Our question: at what pressure does the density of states near the Fermi level of SiSnSbN (P3m1) reach 0.17 states/eV per atom, within 0.01 states/eV per atom? We answer it with LDA calculations in CP2K. Our choice is limited to 0, 2, 4 and 6 GPa. Any other setting is outside what we can compute.

We start at 2 GPa. The result is 0.15 states/eV per atom. The result lies below the target. One run gives no direction, so we test 6 GPa. That gives 0.21 states/eV per atom. A linear estimate gives about 3.3 GPa. We pick 4 GPa, the closest available setting. The run gives 0.17 states/eV per atom. This is close enough to the target of 0.17 states/eV per atom. We stop here.